Which of 13 crystals that contain silicon has a minimum optical phonon frequency of 45.8 cm⁻¹, within 5.0 cm⁻¹? The minimum optical phonon frequency is calculated for one candidate at a time, with PBE in GPAW 26.7.0. Values of the volume per atom from earlier calculations are given below for all candidates.

```
candidate              volume per atom (Å³)
Si3Ge4Sn (Pmm2)                      23.781
SiSn (P3m1)                          27.765
SiSn (R-3m)                          27.743
Si5C (P31m)                          16.614
Pd2Si (antifluorite)                 15.730
Co3IrSi4 (R3)                        11.692
LuCo2SiGe (I4mm)                     14.865
SiGe2Sn (P-4m2)                      25.699
SiGe2SnO8 (P2)                        9.790
CdSiN2 (P3m1)                        12.438
SiGe (Ama2)                          22.092
MnAgSi (half-Heusler)                18.080
WMoSi4 (P4/nmm)                      13.664
```

A trend known from earlier results for crystals that contain silicon was used: a larger volume per atom mostly goes with a lower minimum optical phonon frequency.

For the first candidate, MnAgSi, a value of 182.0 cm⁻¹ is found. Since the value is too high, a candidate with a larger volume per atom is chosen. SiSn (P3m1) (27.765 Å³) gives 47.8 cm⁻¹. The target of 45.8 cm⁻¹ is matched within the tolerance by this crystal, and the search was closed after two runs.